Strain normal to the plane of CaCrO4 (I4_1/amd) as a function of biaxial strain in the (001) plane

For CaCrO4 (I4_1/amd), the biaxial strain in the (001) plane is sought that gives a strain normal to the plane of -0.7 %, with a tolerance of 0.1 %. All runs use revPBE in SIESTA. Calculations can be carried out at the following settings only: -1.5, -0.75, +0.75 and +1.5 %.

First setting: -0.75 %. Result: 0.4 %. At this stage the result is too high, and a crystal that is stretched in a plane usually gets thinner across it. Setting +1.5 % is therefore run next. It gives -0.7 %. With this result inside the tolerance, the search is concluded.